We searched among 14 crystals of three elements for one with a mean nearest-neighbour distance of 1.511 Å, within 0.050 Å, calculating the mean nearest-neighbour distance with MACE-MPA-0 in MACE for one candidate at a time.

Each candidate's mean atomic mass was known beforehand and is given in the table below.

| candidate | structure | mean atomic mass (u) |
|---|---|---|
| Nb3GeO8 | P4/mmm | 39.9 |
| Y4GaN5 | R-3m | 49.5 |
| SiCO4 | P321 | 17.3 |
| TiSiGe | Fdd2 | 49.5 |
| LiAuS | Fddd | 78.7 |
| GaIn3P4 | R3m | 67.3 |
| SnPbP2 | P2/c | 97.0 |
| LaB3O6 | C2 | 26.7 |
| ZrTiO4 | P2/c | 33.8 |
| ZnCo3C | Pm-3m | 50.8 |
| GaInTe3 | R32 | 113.5 |
| InCu3S3 | R-3 | 57.4 |
| SiGe2Pb | P-4m2 | 95.1 |
| NbWSi4 | Cmmm | 64.8 |

For crystals of three elements, a higher mean atomic mass has mostly been found alongside a larger mean nearest-neighbour distance in earlier results, which informed the order in which candidates were examined. For the first candidate, SnPbP2, we obtain a mean nearest-neighbour distance of 2.440 Å. The value exceeds the target, and we therefore selected ZrTiO4, whose mean atomic mass of 33.8 u is lower. Its calculation gives 1.969 Å. As the value lies above the target, the search continued with SiCO4, which has a lower mean atomic mass of 17.3 u and gives 1.484 Å. This crystal is therefore the one sought, and the search ended after three runs.